The aim is to find the biaxial strain in the (0001) plane at which the minimum direct gap of WS2 (R3m) reaches 2.10 eV, to within 0.02 eV. This is determined from calculations with r2SCAN+D3(BJ) in the unnamed code. Results can only be obtained for -2.25, -1.5, -0.75 and 0 %.

At -2.25 %, the first calculation gives 2.33 eV. A value above the target from the first run, taken at an end of the range, leaves only one direction open. Next in that direction is -1.5 %, with a result of 2.21 eV. A straight line through the last two runs reaches the target at about -0.81 %. The nearest available setting is -0.75 %, which gives 2.09 eV. This lies within the tolerance, so the search ends here.